To find the strain along [001] under uniaxial stress that brings the minimum direct gap of AlN (rock salt) to 7.674 eV, within a tolerance of 0.008 eV, a sequence of TASK calculations was run with GPAW. The structures had been optimised beforehand with HSE06, a different method from that of the present calculations. Calculations are available only at -1.5, -0.75, 0, +0.75 and +1.5 %, so the answer has to be drawn from these settings.

A calculation at 0 % provides the starting value of 7.652 eV. The first value undershoots, and to learn which way to proceed a run at +1.5 % is added, which gives 7.452 eV.

The last step went the wrong way, so the next run is made on the other side, at -1.5 %, giving 7.699 eV. The target lies between the results at -1.5 % and 0 %, so the next run is made at -0.75 %, in between, and gives 7.678 eV. Since this meets the target of 7.674 eV within the tolerance, the search ended here, having required four runs in all.

The following table gathers all of the runs just described, kept in their original sequence.

| strain (%) | minimum direct gap (eV) |
|---|---|
| 0 | 7.652 |
| 1.5 | 7.452 |
| -1.5 | 7.699 |
| -0.75 | 7.678 |